This entry determines, by calculations with r2SCAN in GPAW, the biaxial strain in the (0001) plane that brings the effective electron mass of WSeS (P6_3mc) to 0.51 mₑ within 0.01 mₑ. The crystal structures had previously been relaxed with PBE+D3(BJ). Calculations are available at the following settings only: -2, -1, 0 and +1 %.

The first calculation, at 0 %, yields 0.47 mₑ. This is too low, and a single run cannot show which way to move, so a second run is made at -1 %. It gives 0.45 mₑ. Since the last step made matters worse, the setting is moved the other way, to +1 %, where the result is 0.51 mₑ. The result meets the target within the tolerance, and the search stops here, after three runs.

For reference, the runs are set out below in the order in which they were made.

| strain (%) | electron mass (mₑ) |
|---|---|
| 0 | 0.47 |
| -1 | 0.45 |
| 1 | 0.51 |